Finding a crystal with a wanted mean nearest-neighbour distance among crystals of space group P-6 that contain nitrogen

Among 13 crystals of space group P-6 that contain nitrogen, I looked for one with a mean nearest-neighbour distance of 2.025 Å, within 0.010 Å, calculating the mean nearest-neighbour distance with PBEsol in VASP for one candidate at a time.

Below is the mean atomic mass of every candidate, which did not need to be calculated:

| candidate | mean atomic mass (u) |
|---|---|
| TiNbN2 | 42 |
| V3B3N8 | 21 |
| Ge3Sn3P2N6 | 51 |
| Ta2RuN3 | 84 |
| VRu2N3 | 49 |
| Ti3Cr2MoN6 | 36 |
| V3Ga3N8 | 34 |
| VRuN2 | 45 |
| TaWMoN3 | 84 |
| V3Al3N8 | 25 |
| VMo2N3 | 47 |
| V3In3N8 | 44 |
| HfVN2 | 64 |

The search was guided by a trend seen in earlier results for crystals of space group P-6 that contain nitrogen, namely that a higher mean atomic mass mostly comes with a larger mean nearest-neighbour distance.

The first candidate was TaWMoN3, for which the mean nearest-neighbour distance came out as 2.055 Å. Since this exceeds the target, I turned to a crystal with a lower mean atomic mass, namely HfVN2 (64 u), and obtained 2.027 Å. This crystal is therefore the one sought, found after two runs.